The target is a uniaxial stress of 0.676 GPa ± 0.100 GPa for TiAl (P4/mmm). The strain along [001] under uniaxial stress is varied, and each setting is evaluated with r2SCAN in the unnamed code. Calculations are available only at -1, -0.5, +0.5 and +1 %.

An initial calculation at -0.5 % resulted in -0.738 GPa.

It is known that more stretching needs more tensile stress. Because the current value is too low, +0.5 % was chosen next, and it yielded 0.725 GPa. The target of 0.676 GPa is thereby met within the tolerance, and the search was stopped.